Using Quantum ESPRESSO 7.5 and PBE, the formation energy of 13 crystals that contain lead is calculated candidate by candidate until one reaches -2.74 eV/atom within 0.10 eV/atom. The mean nearest-neighbour distance of each candidate is known from earlier calculations and is listed in the table below.

| candidate | structure | mean nearest-neighbour distance (Å) |
|---|---|---|
| TaInPb2O6 | P4/mmm | 2.1724 |
| Si2Ge3Pb | I-4m2 | 2.5036 |
| BaPbSO5 | Cm | 1.8173 |
| RbPb2IO6 | Fm-3m | 2.2049 |
| Li2PbO2 | C2/c | 1.9061 |
| Zn3PbTe4 | P3m1 | 2.7336 |
| CdPbTeSe | R3m | 3.0068 |
| Pb5Te4S | I4/mmm | 3.1508 |
| Sc2HfPbO6 | P4/mmm | 2.1446 |
| BaTi2PbO6 | Pmm2 | 2.0219 |
| TaPb2BiO6 | Fm-3m | 2.2299 |
| SiPb | I-4m2 | 2.9057 |
| SiGe2PbO8 | C2 | 1.7411 |

Earlier results for crystals that contain lead show that those with a larger mean nearest-neighbour distance mostly have a higher formation energy. This guides the choice of the next candidate.

A first calculation on Sc2HfPbO6 returns -2.48 eV/atom.

Too high, then. Next is BaTi2PbO6, whose mean nearest-neighbour distance of 2.0219 Å is smaller, and it yields -2.71 eV/atom.

Here we have found the crystal in question, and no further run is needed.